## Screening films that contain niobium for a target density of states near the Fermi level

We are looking for a crystal among 12 films that contain niobium whose density of states near the Fermi level is 0.49 states/eV per atom, to within 0.04 states/eV per atom. Each candidate is calculated with r2SCAN in the unnamed plane-wave code, one after the other.

The table below lists the mean nearest-neighbour distance of each candidate, taken from earlier calculations.

| candidate | crystal structure | film | mean nearest-neighbour distance (Å) |
|---|---|---|---|
| Nb2V2CN3(100) | Imm2 | 7.2 Å | 2.03 |
| TaNb4Mo5(110) | P4/mmm | 4.5 Å | 2.64 |
| TaNb3Ru4(010) | – | 12 Å, Nb at the surface | 2.63 |
| ZrHfNbN3(010) | Imm2 | 6.8 Å | 2.17 |
| NbCd3(111) | Cu3Au type | 9.8 Å | 2.89 |
| TiNb3O8(010) | Cmmm | 3.5 Å | 1.95 |
| TiNbMo2(010) | Imm2 | 4.5 Å | 2.57 |
| TiNbCN(11-20) | R3m | 4.6 Å | 2.08 |
| NbW8(100) | I4/mmm | 14.3 Å | 2.69 |
| TaNbAsP(100) | Imm2 | 10.1 Å | 2.50 |
| HfTa2NbC4(010) | C2/m | 7.9 Å | 2.15 |
| Nb2Au3(110) | I4/mmm | 6.1 Å | 2.81 |

Earlier results for films that contain niobium show that those with a larger mean nearest-neighbour distance mostly have a higher density of states near the Fermi level. We use this to guide the choice of candidates.

The first candidate is NbCd3(111), and its density of states near the Fermi level comes out as 0.87 states/eV per atom. The target lies lower, so we went to a crystal with a smaller mean nearest-neighbour distance: TaNbAsP(100), at 2.50 Å, which gives 0.47 states/eV per atom. This crystal is the one we were looking for, so the search stops here.